This search goes through 11 films with (100) faces one at a time, calculating the electron affinity with HSE06@PBE in GPAW 26.7.0, until one reaches 2.7 eV within 0.1 eV. All structures were relaxed with PBE before these calculations. Previous calculations provide the band gap for every candidate, listed below.

```json
[
  {"candidate": "Si2Ge(100)", "crystal structure": "C2/m", "film": "11.8 Å, H-capped", "band gap (eV)": 1.58},
  {"candidate": "Al4GaAs5(100)", "crystal structure": "Imm2", "film": "6.1 Å", "band gap (eV)": 0.92},
  {"candidate": "Cd3Te2S(100)", "crystal structure": "I-4m2", "film": "6.8 Å", "band gap (eV)": 1.86},
  {"candidate": "LiGeBO4(100)", "crystal structure": "I-4", "film": "4.6 Å", "band gap (eV)": 5.61},
  {"candidate": "In2SeS(100)", "crystal structure": "Pmn2_1", "film": "6.1 Å", "band gap (eV)": 1.38},
  {"candidate": "Al3AsP2(100)", "crystal structure": "Pmn2_1", "film": "7.9 Å", "band gap (eV)": 2.09},
  {"candidate": "MgSiO3(100)", "crystal structure": "C2/m", "film": "10.4 Å", "band gap (eV)": 4.85},
  {"candidate": "Al2GaAs3(100)", "crystal structure": "–", "film": "8 Å, As at the surface", "band gap (eV)": 1.83},
  {"candidate": "MgZn2SeS2(100)", "crystal structure": "I-4m2", "film": "8.0 Å", "band gap (eV)": 3.31},
  {"candidate": "Na2HgO2(100)", "crystal structure": "I4/mmm", "film": "6.9 Å", "band gap (eV)": 2.43},
  {"candidate": "LaClO(100)", "crystal structure": "P4/nmm", "film": "10.3 Å", "band gap (eV)": 6.08}
]
```

Among earlier results for films with (100) faces, those with a larger band gap mostly have a smaller electron affinity, which guides the choice here.

First up is LaClO(100): its electron affinity comes out at 0.6 eV. The result is below the target, so we moved to MgZn2SeS2(100), whose band gap is smaller at 3.31 eV. It gives 3.4 eV. The result is above the target, so we moved to MgSiO3(100), whose band gap is larger at 4.85 eV. It gives 3.1 eV. That is too high, so next is a crystal with a larger band gap: LiGeBO4(100), at 5.61 eV. It gives 2.7 eV. So this is the one, and the search is complete after four runs.